Out of 10 crystals that contain cadmium, one with a bulk modulus of 58.60 GPa is wanted, within 3.00 GPa. The bulk modulus of each candidate is calculated separately, with PBE in VASP 6.6.1.

The following table gives the formation energy of the candidates, based on earlier calculations.

| candidate | structure | formation energy (eV/atom) |
|---|---|---|
| CdSnSeS | P4/mmm | -0.42 |
| MgCdO2 | P4/mmm | -1.73 |
| Mg2ZnCdO4 | P3m1 | -1.91 |
| Cd3HgSeS3 | P3m1 | -0.50 |
| MgZnCd2S4 | I-4 | -0.87 |
| CdBi2 | P6/mmm | 0.10 |
| Mg4CdS5 | R3m | -1.26 |
| BaSrCd2 | Heusler | -0.33 |
| Be2Cd2TeS3 | P3m1 | -0.53 |
| Ca2ZnCdSe4 | P4/mmm | -1.16 |

Among crystals that contain cadmium, a higher formation energy has mostly gone together with a lower bulk modulus in earlier results, and the search uses this to choose the next candidate.

The first candidate is Be2Cd2TeS3, and its bulk modulus comes out at 55.30 GPa.

Since the value is too low, the next choice is MgZnCd2S4, with a lower formation energy of -0.87 eV/atom. The result is 57.89 GPa.

This crystal meets the requirement, and the search ends here.